### Searching crystals of space group I4/mcm that contain selenium for a target volume per atom

Can one of 8 crystals of space group I4/mcm that contain selenium reach a volume per atom of 24.06 Å³? A match within 0.10 Å³ counts. We test candidates one after another with PET-MAD-S 1.6, run in UPET. We already know the mean atomic mass of all candidates. Here it is.

```
candidate,mean atomic mass (u)
AlTlSe2,97.3
ZnPbSe2,107.6
AlGaSe2,63.7
NaGaSe2,62.7
InTlSe2,119.3
GaHgSe2,107.1
PbSe2,121.7
GaTlSe2,108.0
```

A rule of thumb guides the next pick. In earlier results for crystals of space group I4/mcm that contain selenium, those with a higher mean atomic mass mostly have a larger volume per atom.

The first candidate is GaHgSe2. Its volume per atom comes out at 24.68 Å³. To bring the value down, we need a lower mean atomic mass. AlTlSe2 has 97.3 u and gives 26.52 Å³. Against expectation, AlTlSe2 moved the value away from the target. The mean atomic mass is only part of the story. We keep looking. To bring the value down, we need a lower mean atomic mass. AlGaSe2 has 63.7 u and gives 24.07 Å³. So the search has found its crystal. It took three runs.